The aim here is to find which of 14 crystals of space group P4_2/mbc that contain oxygen has a lattice parameter c of 6.363 Å within 0.030 Å, calculating the lattice parameter c with PBE+U in VASP for one candidate at a time. The mean atomic mass, already known for each candidate, is listed in the following table.

```
candidate  mean atomic mass (u)
VGe2O4                     37.2
FeSb2O4                    51.9
MnAs2O4                    38.4
VPb2O4                     75.6
MnSb2O4                    51.8
NiSb2O4                    52.3
VPd2O4                     46.8
CoBi2O4                    77.3
CoSb2O4                    52.3
VSn2O4                     50.3
NiBi2O4                    77.2
NiAs2O4                    38.9
CoP2O4                     26.4
CoAs2O4                    39.0
```

Earlier results for crystals of space group P4_2/mbc that contain oxygen show that those with a higher mean atomic mass mostly have a larger lattice parameter c, and this guided the choice of candidates.

Starting with CoAs2O4, the calculation yields 5.806 Å. To raise the value, the search moves to a higher mean atomic mass and takes NiSb2O4 (52.3 u), which gives 6.058 Å. Being too low, the result leads to NiBi2O4, a candidate with a higher mean atomic mass of 77.2 u. Its calculation gives 6.377 Å. The value is close enough to 6.363 Å to identify this crystal as the one sought, after three runs.